Using share of P replaced by Sb to steer InP (zinc blende) toward a chosen lattice parameter a

We look for the share of P replaced by Sb that brings the lattice parameter a of InP (zinc blende) to 6.5126 Å, within 0.0300 Å, calculating each setting with PBEsol in VASP. We can only run the calculations at 0, 25, 50, 75 and 100 %.

At 25 %, the first result is 6.0418 Å. Since the value is too low and one run cannot tell the direction, we also run at 75 %. The result is 6.3609 Å. Following a straight line through the two latest results, the target should lie near 99 %. The run at 100 %, the nearest setting, gives 6.5232 Å. This meets the target of 6.5126 Å within the tolerance. The search is complete.

The table below lists all runs described above, in the order in which they were made.

```
share replaced (%)   a (Å)
25                  6.0418
75                  6.3609
100                 6.5232
```